## Determination of the strain along [0001] under uniaxial stress at which Ti2CN (R-3m) reaches a target density

This search determines the strain along [0001] under uniaxial stress that brings the density of Ti2CN (R-3m) to 5.063 g/cm³, within 0.004 g/cm³. Calculations use PET-MAD-S 1.6 and are performed in UPET. Runs are available only at the following settings: -1.6, -0.8, 0, +0.8 and +1.6 %.

Run 1, at -1.6 %: 5.145 g/cm³.

Because stretching a crystal usually lowers its density, and the value obtained so far is too high, the search moves to -0.8 %. This run gives 5.125 g/cm³.

The last two results, joined by a straight line, put the target near +1.68 %. The run is made at +1.6 %, the closest available setting, and gives 5.062 g/cm³.

The search is terminated: the tolerance is satisfied after three runs.